The aim is to find the biaxial strain in the (001) plane at which the volume per atom of Ta2Nb2Si3Ge (Pm) reaches 15.98 Å³, to within 0.02 Å³. This is determined from calculations with PBEsol in VASP. Runs can be carried out at -1.5, -0.75, 0, +0.75 and +1.5 %, and nowhere in between.

A first run at 0 % yields 15.88 Å³. At this stage the result is too low. It is known that stretching a crystal usually gives it more volume, so the search moved to +1.5 %, which gave 16.08 Å³. On a linear estimate from the two latest runs, the target lies near +0.75 %. The nearest setting is +0.75 %, giving 15.99 Å³. This lies within the tolerance, so the search ends here.